### Finding the biaxial strain in the (0001) plane that gives AlGaO3 (R-3) a target band gap

At what biaxial strain in the (0001) plane does AlGaO3 (R-3) reach a band gap of 4.080 eV, to within 0.050 eV? Calculations with PBEsol in ABINIT 10.8.3 can settle this. The settings available are -3, -1.5, 0, +1.5 and +3 %. No other values can be run.

A first calculation at -3 % comes out at 4.477 eV.

Too high on the first try, and that try was already at one end of the range. So the remaining candidates all lie on one side, and the next run uses -1.5 %, giving 4.297 eV.

A linear estimate from the last two runs says about +0.3 %. So the next run is at 0 %, the nearest available, giving 4.060 eV.

That meets the target within the tolerance, and the search ends here.